## Tuning the volume per atom of Al3Ga3As2N4 (Pmm2) by strain along [010] under uniaxial stress

The question here is the strain along [010] under uniaxial stress at which the volume per atom of Al3Ga3As2N4 (Pmm2) comes to 14.170 Å³, within 0.007 Å³. It is answered by calculations with PBEsol in VASP. Calculations can be done at -1, 0, +1 and +2 % and at no other setting.

The first run, at 0 %, gives 14.117 Å³. It is known that stretching a crystal usually gives it more volume. With the current value too low, the search continues at +2 %, which yields 14.189 Å³. The target lies between the results at 0 % and +2 %, so the next run is at +1 %, between them. It gives 14.153 Å³. Since +1 % and +2 % are neighbours and their results bracket 14.170 Å³ without either falling within the tolerance, the search stops here. Of the two, +1 % is closer, at 14.153 Å³, and a straight line between them meets the target at about +1.5 %.

The table below lists every run described above, in the order in which it was made.

| strain (%) | volume per atom (Å³) |
|---|---|
| 0 | 14.117 |
| 2 | 14.189 |
| 1 | 14.153 |